## Finding a crystal with a set band gap among crystals that contain fluorine

The task is to find which of 11 crystals that contain fluorine has a band gap of 4.4 eV, within 0.3 eV. The band gap is calculated one candidate at a time with r2SCAN in VASP.

Here is the formation energy of each candidate, taken from earlier calculations:

```
candidate                  formation energy (eV/atom)
CaSiF6 (Fm-3m)                                 -3.765
Cs2SnF6 (Fm-3m)                                -2.998
Na3TlF6 (Fm-3m)                                -2.471
MgAuF3 (cubic perovskite)                      -2.398
Hg2IF (I4mm)                                   -0.789
CsAgF3 (I4/mcm)                                -2.101
LiAu2F6 (P321)                                 -1.427
ZnF2 (Pbcn)                                    -2.595
K2PO3F (Pnma)                                  -2.644
Cd4CF4 (I4/mmm)                                -1.400
Cs2PbClF6 (Fm-3m)                              -2.178
```

A helpful pattern from earlier work on crystals that contain fluorine is that those with a higher formation energy mostly have a smaller band gap. We can use that to decide which candidate to try.

1. The search begins with CsAgF3. Its band gap is 0.0 eV.
2. This is less than the target, which points toward a lower formation energy. Cs2SnF6, with -2.998 eV/atom, gives 6.7 eV.
3. From a linear estimate based on the last two results, a formation energy of about -2.690 eV/atom is needed. Among the remaining crystals K2PO3F, at -2.644 eV/atom, is nearest to that. It gives 5.4 eV.
4. A straight line through the last two results puts the target at a formation energy of about -2.372 eV/atom. Of the crystals left, MgAuF3 comes nearest (-2.398 eV/atom), and it gives 0.4 eV.
5. The last two results, joined by a straight line, reach the target at a formation energy near -2.595 eV/atom. ZnF2 is the nearest remaining candidate, at -2.595 eV/atom, and comes out at 4.3 eV.

This crystal is the answer, since its result is within the tolerance of the target.